# Finding the share of Te replaced by Se that gives Li2AlGaTe4 (Pc) the wanted Debye temperature

We seek the share of Te replaced by Se at which Li2AlGaTe4 (Pc) attains a Debye temperature of 237.34 K to within 2.00 K, determining it through PET-OMat-S calculations in UPET 0.3.1. Because runs can be performed only at 37.5, 50, 75 and 100 %, the discussion that follows is confined to these settings.

Starting at 100 %, one obtains 258.57 K.

A value that is too high at the very end of the range leaves only the settings on one side to be tried, and the search accordingly moved to 75 %, where the result was 237.19 K. This lies within the tolerance, and the search ended there.